Calculations with PBEsol in VASP 6.6.1 were used to locate the biaxial strain in the (010) plane at which the strain normal to the plane of Al2GaInO6 (Cm) came to -0.883 %, within 0.200 %. Only the settings -3, -1.5, +1.5 and +3 % were available for the calculations.

A first calculation was performed at -3 % and yielded 2.022 %.

The value obtained so far was too high. Since a crystal that is stretched in a plane usually gets thinner across it, the search moved to +1.5 %, which gave -0.840 %. With this value within the tolerance, the search ended.